Which of the crystals of three elements reaches the wanted effective electron mass

The aim is to find, among 11 crystals of three elements, a crystal whose effective electron mass is 0.342 mₑ to within 0.010 mₑ. The effective electron mass was computed with PBE+D3(BJ) in SIESTA 5.4.2, one candidate at a time. Below, the candidates are listed together with their minimum direct gap from earlier calculations.

```
candidate         minimum direct gap (eV)
ZnHgS2 (P6_3mc)                       0.6
BaIF (P4/nmm)                         4.2
GaIn2Se3 (Cm)                         0.4
Mg7ZnO8 (P2/m)                        3.8
GaInN2 (Cm)                           0.4
BaLiP (P-62m)                         0.7
Mg3Ag2S4 (P-43m)                      1.3
Ga3InO6 (Cm)                          1.6
GaBP2 (P-4m2)                         0.7
In4Se3S (P3m1)                        0.4
RbK5Br6 (C2/m)                        4.5
```

Among crystals of three elements, a larger minimum direct gap mostly goes with a larger effective electron mass, according to earlier results. This guides which candidate to try next.

The first candidate is GaIn2Se3, whose effective electron mass comes out as 0.081 mₑ. This is below the target, so we turned to Mg7ZnO8, whose minimum direct gap of 3.8 eV is larger. Its result is 0.333 mₑ. With this result, the crystal is identified after two runs.